# Search across crystals of space group P3m1 for a given band gap

This workflow searches 14 crystals of space group P3m1 for a band gap of 3.173 eV, accepting results within 0.100 eV. Each candidate is calculated in turn with AM05 in VASP.

The mean nearest-neighbour distance of each candidate is known from earlier calculations and is listed below.

| candidate | mean nearest-neighbour distance (Å) |
|---|---|
| Ge3TeSeS | 2.68 |
| AlGa2N3 | 1.92 |
| ScAlN2 | 1.94 |
| Ga2In4Sb3As3 | 2.64 |
| Al3CuPt | 2.48 |
| AlGaInP3 | 2.39 |
| In3AsP2 | 2.56 |
| Si2Ge5Sn | 2.45 |
| Ga2PN | 2.06 |
| Al3AsP2 | 2.38 |
| MgZnSe2 | 2.48 |
| Al6CoRu3 | 2.47 |
| GeC | 1.99 |
| Ga3AsP2 | 2.37 |

For crystals of space group P3m1, earlier calculations indicate that a smaller band gap mostly accompanies a larger mean nearest-neighbour distance. The candidates are ranked accordingly.

The search starts with Ga2PN. Its band gap comes out at 0.000 eV.

The result lies below the target. We therefore move to a smaller mean nearest-neighbour distance and try ScAlN2 (1.94 Å), which gives 3.242 eV.

The value is close enough to 3.173 eV, so this is the crystal required.